## Searching among films that contain tantalum for a given ionisation energy

We search 8 films that contain tantalum for an ionisation energy of 5.99 eV, allowing a deviation of 0.07 eV. The calculations, one candidate at a time, use LDA in GPAW 26.7.0. The structures entering these calculations come from an earlier relaxation with PBEsol.

Before starting, we gather the band gap of each candidate from earlier calculations in the following table.

| candidate | crystal structure | film | band gap (eV) |
|---|---|---|---|
| Ti3Ta2O10(001) | – | 7 Å, Ta at the surface | 0.178 |
| MgTaNbO6(101) | P-42_1m | 8.4 Å | 2.802 |
| Ta2O5(110) | Cmmm | 11.1 Å | 2.330 |
| Li4TaAlO6(010) | Amm2 | 15.5 Å | 3.086 |
| TaAgO3(11-20) | R-3c | 10.9 Å | 1.726 |
| TaAlO4(001) | C2/m | 12.3 Å | 3.604 |
| BaTa2O6(100) | Pbam | 12.2 Å | 2.606 |
| ScTaO4(001) | P2/c | 10.2 Å | 3.226 |

Earlier results for films that contain tantalum show that those with a larger band gap mostly have a higher ionisation energy, and we use this to guide the choice of candidates. Our first choice is MgTaNbO6(101). Its ionisation energy is 8.03 eV. The result lies above the target. Following the rule of thumb, we pick a crystal whose band gap is smaller, namely TaAgO3(11-20) (1.726 eV), and obtain 5.98 eV. This is the crystal we wanted, found after two runs.